Sought: the share of In replaced by Al that brings the formation energy of In4Sb3N (P-43m) to −0.03 eV/atom, within 0.01 eV/atom. Each run uses PBEsol in SIESTA. The available settings are 0, 25, 50, 75 and 100 %. No other setting can be run.

Starting at 50 %, the result is −0.06 eV/atom. That lies below the target. To find the direction, a second run is made at 100 %, and it gives −0.17 eV/atom. Drawing a straight line through the last two results puts the target near 36 %. The run at 25 %, the nearest setting, gives 0.01 eV/atom. No setting reaches the target. The neighbouring settings 25 % and 50 % bracket −0.03 eV/atom, but neither result is within the tolerance. The closer one is 50 %, at −0.06 eV/atom, and a straight line between the two results would reach the target at about 39 %.